**Picking out one of the crystals that contain germanium by its effective hole mass**

The question is which of 11 crystals that contain germanium has an effective hole mass of 0.839 mₑ, within 0.070 mₑ. The effective hole mass is calculated for one candidate at a time with r2SCAN+rVV10 in VASP 6.6.1. Earlier calculations already give the band gap for every candidate, as listed here:

```json
[
  {"candidate": "Si3Ge", "structure": "P-4m2", "band gap (eV)": 0.506},
  {"candidate": "Mg2Ge", "structure": "antifluorite", "band gap (eV)": 0.392},
  {"candidate": "GeO2", "structure": "Pbcn", "band gap (eV)": 2.644},
  {"candidate": "GeSb2Te3S", "structure": "R3m", "band gap (eV)": 0.358},
  {"candidate": "Ge5Sn3Se8", "structure": "P1", "band gap (eV)": 0.960},
  {"candidate": "Ge2Sb4Te5Se3", "structure": "Cm", "band gap (eV)": 0.468},
  {"candidate": "GeSb2Te3Se", "structure": "Pm", "band gap (eV)": 0.326},
  {"candidate": "GeAs4Te6S", "structure": "P-3m1", "band gap (eV)": 0.402},
  {"candidate": "GeO", "structure": "P4/nmm", "band gap (eV)": 1.006},
  {"candidate": "MgHfGe2O5", "structure": "P3m1", "band gap (eV)": 1.222},
  {"candidate": "GePbO2", "structure": "P4mm", "band gap (eV)": 1.044}
]
```

Since earlier results for crystals that contain germanium show that a larger band gap mostly comes with a larger effective hole mass, that relation is used to decide which candidate to try.

1. Mg2Ge was calculated first and gives an effective hole mass of 0.201 mₑ.
2. That is too low, so the next candidate should have a band gap that is larger: Ge5Sn3Se8, with 0.960 eV. It gives 0.394 mₑ.
3. The result is too low, so a crystal whose band gap is larger comes next. That is MgHfGe2O5 (1.222 eV), which gives 4.300 mₑ.
4. A straight line through the last two results puts the target at a band gap of about 0.990 eV. Of the remaining candidates, GeO comes closest at 1.006 eV, and it gives 1.344 mₑ.

Unfortunately this one ends without a hit. Every result so far, read together with the rule that steered the search, points to a band gap between 0.960 eV and 1.006 eV, and none of the candidates we haven't tried yet lies in that range. For the record, Ge5Sn3Se8 came closest to 0.839 mₑ with 0.394 mₑ.